One candidate at a time, PBEsol calculations in the unnamed code give the Young's modulus of 12 crystals that contain molybdenum until one reaches 351.7 GPa, within 9.0 GPa. Earlier calculations give the volume per atom of each candidate:

| candidate | structure | volume per atom (Å³) |
|---|---|---|
| TiAlMo2C2 | P6_3/mmc | 11.9 |
| Mo3Ge | Pm-3n | 14.8 |
| TiAl2Mo3C2 | P3m1 | 13.1 |
| NbRuMoC | P-6m2 | 13.1 |
| TaV2MoC4 | C2/m | 9.7 |
| TaMo2CN2 | P3m1 | 10.3 |
| AlMoO4 | Cmmm | 9.8 |
| RuW2MoC4 | Pmm2 | 10.1 |
| V3Mo5 | Im-3m | 14.4 |
| RhMo | P4/mmm | 14.3 |
| TiMoN2 | P312 | 9.6 |
| TaW2Mo | Heusler | 16.0 |

Among crystals that contain molybdenum, those with a larger volume per atom mostly have a lower Young's modulus, according to earlier results. The choice follows that.

The first candidate is TiMoN2. Its Young's modulus comes out as 548.9 GPa. To bring the value down, the next candidate has a larger volume per atom: TiAl2Mo3C2 (13.1 Å³). It returns 313.8 GPa. The last result is below the target, so the search moves to a smaller volume per atom. TiAlMo2C2, with 11.9 Å³, gives 349.6 GPa. That matches 351.7 GPa within the tolerance, so this is the crystal.